The strain along [11-20] under uniaxial stress that gives Si3N4 (P31c) a chosen band gap

For Si3N4 (P31c), the band gap depends on strain along [11-20] under uniaxial stress. The aim is a value of 4.83 eV, within 0.01 eV. The calculations are done with GFN1-xTB in tblite 0.8.0. The crystal structures were relaxed beforehand with PBE. The settings at which a calculation may be performed are restricted to 0, +0.8, +1.6 and +2.4 %.

Start at +0.8 %. The result is 4.99 eV.

This is too high. One run does not show which way to go. So the second run is at +2.4 %. It gives 4.83 eV. This is within the tolerance. The search ends here.